Target: a maximum zone-centre phonon frequency without LO shift of 316 cm⁻¹, within 30 cm⁻¹. Candidates: 13 crystals of four elements. Method: SevenNet-0 in SevenNet 0.13.0, one candidate at a time.

Earlier calculations give the volume per atom of every candidate. The values are listed below.

| candidate | structure | volume per atom (Å³) |
|---|---|---|
| HfCdSi2O7 | C2 | 12.6 |
| LuYAl2O6 | P-3m1 | 11.7 |
| SrZr2PbO6 | R3m | 15.1 |
| Cu2HgSnO4 | I-42m | 14.3 |
| Ti3Pt3Si2Ge | P-6 | 15.5 |
| ZnHg2Te2S | Imm2 | 30.9 |
| Mn3Al6CoCu2 | P4/mmm | 12.9 |
| Hf2Sn2SeS7 | Cm | 24.1 |
| NiIrSiGe | P4mm | 13.8 |
| Sc2GaInO6 | R3 | 11.8 |
| La2ScAlO6 | C2/m | 12.3 |
| La2PdSiO6 | P4/mmm | 12.3 |
| AlGaSbAs | Pmm2 | 26.7 |

For crystals of four elements, earlier results link the two properties. Those with a larger volume per atom mostly have a lower maximum zone-centre phonon frequency without LO shift. The next candidate is chosen on this basis.

The search begins with Ti3Pt3Si2Ge, which gives 366 cm⁻¹. Above the target, so we move to a larger volume per atom. Hf2Sn2SeS7 has 24.1 Å³ and gives 299 cm⁻¹. This crystal is the match. The search took two runs.